For CaMg2Sb2 (P-3m1), we search for the biaxial strain in the (10-10) plane that gives a minimum direct gap of 1.33 eV, within 0.01 eV, using PBE as implemented in FLEUR MaX-R8.1. The structures come from a prior relaxation with PBEsol. We compute this quantity only at -1.2, 0, +1.2 and +2.4 %.

A first calculation at +1.2 % gives 1.47 eV. This lies above the target, and one point cannot show how the value changes, so a second run follows at +2.4 %. It gives 1.49 eV. Going to the other side, to 0 %, gives 1.41 eV, as the previous step moved the wrong way. Moving further, to −1.2 %, gives 1.33 eV, as the previous step went the right way but stopped short of the target. The result meets the tolerance, and no further runs are needed.